Goal: among 14 crystals of three elements, find one with a density of 4.97 g/cm³ within 0.30 g/cm³. The density is computed with CHGNet 0.3.0 in the chgnet package for one candidate after another.

Known values of the mean atomic mass for all candidates:

```
candidate     structure  mean atomic mass (u)
ZrMoC2             R-3m                    53
ScIn3N4             R3m                    56
HfSiO4             Cmmm                    45
Pb8SeS7            P2/m                   123
TaAgO3             R-3c                    67
Na2Be2O3         P2_1/c                    16
ZrSi3O8              P3                    25
SnPb3Se4           Cmmm                   132
W3MoO12              Cm                    52
Ge2TeS               Pm                    76
ZrGeO4             P2/c                    38
ZrCoBi     half-Heusler                   120
DyPt2Si2         P4/nmm                   122
Al3CoNi2         P4/mmm                    43
```

For crystals of three elements, earlier results link a higher mean atomic mass to a higher density in most cases. That guided which candidate I took.

I began with W3MoO12. Its density comes out as 6.01 g/cm³. Above the target, so next comes ZrGeO4, whose mean atomic mass is lower at 38 u. It gives 4.96 g/cm³. The result meets the target value 4.97 g/cm³, so this is the crystal I was looking for.